Finding which of the 12 crystals that contain palladium has a formation energy of -1.5331 eV/atom, within 0.0700 eV/atom, meant calculating the candidates one after the other, which I did with PBEsol in VASP. The table below lists the volume per atom of each candidate, taken from earlier calculations.

| candidate | volume per atom (Å³) |
|---|---|
| Ni3PdSiGe3 (Pm) | 13.500 |
| LiMgPdSn (F-43m) | 16.597 |
| Cs2AgPdF6 (Fm-3m) | 16.812 |
| InAu2Pd (I-4m2) | 17.050 |
| BaPd2As2 (P4/mmm) | 21.014 |
| FeCo2Pd2 (R3m) | 12.462 |
| CoNiPd (P3m1) | 11.996 |
| Ni3PdIr2Si3 (Amm2) | 12.176 |
| VFeNi3Pd3 (P-4m2) | 12.423 |
| Ni3Pd2Pt3 (Pmmm) | 13.260 |
| FePd (P3m1) | 13.262 |
| Ca4PdS6 (R-3c) | 20.788 |

For crystals that contain palladium, earlier results show the volume per atom and formation energy mostly move in opposite directions: where the volume per atom is larger, the formation energy is mostly lower. That guided the choice. I started with VFeNi3Pd3, whose formation energy came out at -0.1182 eV/atom. Being too high, the result pointed to a crystal with a larger volume per atom. That was Ca4PdS6, at 20.788 Å³, with a result of -1.5790 eV/atom. This is therefore the crystal the search was meant to find, reached after two runs.